For MnSnO3 (R3c), the question is which biaxial strain in the (0001) plane yields an in-plane stress of -2.9 GPa within 0.6 GPa. Calculations with rigid-ion Morse, carried out in LAMMPS, provide the answer. Calculations are available only at the following settings: -2, -1, +1 and +2 %.

At +2 %, the initial run returns 5.5 GPa. The current value is too high, and the physics offers a clear guide here: more stretching needs more tensile stress. Following this, the search turns to -1 %, where the value is -3.0 GPa. This meets the target of -2.9 GPa within the tolerance, which concludes the search after two runs.